The task is to find which of 15 crystals of space group I-42m has a formation energy of -0.5184 eV/atom, within 0.1000 eV/atom. We calculate the formation energy for one candidate at a time with MACE-MPA-0 in MACE 0.3.16. From earlier calculations we already know the volume per atom of every candidate. The values are collected here:

| candidate | volume per atom (Å³) |
|---|---|
| Ge7Pb | 25.25 |
| Li2CoSnS4 | 21.07 |
| SrTi2SnO6 | 12.29 |
| Au2HgGeS4 | 23.38 |
| CdCu2SnS4 | 21.77 |
| ScTi2AgO6 | 11.09 |
| KHf2SbO6 | 13.63 |
| Mg2InCuS4 | 22.56 |
| ZrHf2NbO8 | 11.38 |
| ZnCd3S4 | 24.59 |
| GaInAg2S4 | 23.69 |
| SrSn2PbO6 | 13.83 |
| SrCaTa2O6 | 12.99 |
| CaZn3O4 | 13.60 |
| SrLaTi2O6 | 12.33 |

The choice is guided by what earlier results show for crystals of space group I-42m: where the volume per atom is larger, the formation energy is mostly higher as well.

First we calculate ZrHf2NbO8 and get -3.3563 eV/atom. We are below the target. The next crystal, GaInAg2S4, has a larger volume per atom (23.69 Å³) and gives -0.4676 eV/atom. This is the crystal we were looking for, so the search stops here.